I now ask what biaxial strain in the (100) plane brings the in-plane stress of NaCdSb (Pnma) to 1.35 GPa, allowing a tolerance of 0.20 GPa. To find out, I carried out a series of r2SCAN calculations in the unnamed code. Calculations are available only at the following settings: -2.4, -1.2, +1.2 and +2.4 %.

The first run, at +1.2 %, gives 1.00 GPa.

It is known that more stretching needs more tensile stress. With the current value too low, this points me towards +2.4 %, where the result is 1.87 GPa. Between +1.2 % and +2.4 %, which are adjacent among the available settings, the result passes through 1.35 GPa, but neither setting gives a value within the tolerance. I therefore report +1.2 % as the closest, with 1.00 GPa. Linear interpolation places the target at about +1.7 %.